# Screening crystals of space group Ima2 by maximum zone-centre phonon frequency without LO shift

We search 15 crystals of space group Ima2 for a maximum zone-centre phonon frequency without LO shift of 504.8 cm⁻¹, within 10.0 cm⁻¹. Candidates are calculated one by one with MACE-MPA-0 in MACE 0.3.16.

Earlier calculations give the volume per atom of each candidate:

| candidate | volume per atom (Å³) |
|---|---|
| FeNiB | 8.924 |
| CoPdB | 10.340 |
| CoPtB | 10.571 |
| Ge2TeS3 | 21.898 |
| TiSiO4 | 23.114 |
| TaNbSi | 16.230 |
| MgZn2HgO4 | 14.394 |
| GaInTeSe | 29.520 |
| MgZn2GeO4 | 14.054 |
| ZrWSi | 16.494 |
| Hf2TeS3 | 25.375 |
| TiTaSi | 15.844 |
| FePtB | 10.979 |
| CoNiB | 8.726 |
| FeCoB | 8.792 |

Earlier results on crystals of space group Ima2 show volume per atom and maximum zone-centre phonon frequency without LO shift moving in opposite directions in most cases. So a larger volume per atom points to a lower maximum zone-centre phonon frequency without LO shift.

CoPtB is tried first. Its maximum zone-centre phonon frequency without LO shift is 451.1 cm⁻¹. That is too low. So we take a crystal with a smaller volume per atom: FeCoB, at 8.792 Å³. It gives 509.6 cm⁻¹. The target was 504.8 cm⁻¹, and this crystal meets it. We stop after two runs.